This search looks among 12 films that contain aluminium for one whose electron affinity is 3.169 eV within 0.070 eV, calculating candidates one by one with r2SCAN in GPAW. The crystal structures used here had been relaxed beforehand with a different method, PBEsol. For each candidate, the band gap has already been calculated, and these values are collected in the following table.

\begin{tabular}{lrrr}
\hline
candidate & crystal structure & film & band gap (eV) \\
\hline
AlGa2As2P(100) & I-4m2 & 5.9 Å & 0.5 \\
AlP(110) & zinc blende & 5.8 Å & 0.6 \\
Al2AsP(11-20) & R3m & 7.9 Å & 1.5 \\
LiAlH4(110) & P-43m & 14.2 Å & 4.0 \\
AlGa2As3(010) & Imm2 & 12.1 Å & 1.2 \\
AlAs(110) & zinc blende & 16.1 Å & 1.3 \\
Al2GaAs2P(11-20) & P3m1 & 5.9 Å & 0.6 \\
BaAlSiH(11-20) & P3m1 & 10.8 Å & 0.7 \\
GaAlAs2(11-20) & R3m & 10.0 Å & 1.1 \\
Al4Ga2Bi3Sb3(11-20) & – & 9 Å, Bi at the surface & 0.7 \\
AlGa2P3(100) & I-4m2 & 7.7 Å & 1.6 \\
Al3GaO6(11-20) & R-3 & 9.7 Å & 3.8 \\
\hline
\end{tabular}

Since earlier results for films that contain aluminium show a larger band gap mostly accompanying a smaller electron affinity, the search among them relied on this tendency. We begin with AlP(110), which gives 5.161 eV. This is too high, so a crystal with a larger band gap comes next: Al3GaO6(11-20), whose band gap is 3.8 eV. It gives 3.921 eV. With the result too high, the search moves to LiAlH4(110), whose band gap of 4.0 eV is larger, and obtains 3.148 eV. Its value matches the target of 3.169 eV within the tolerance, so this crystal is the one the search was looking for.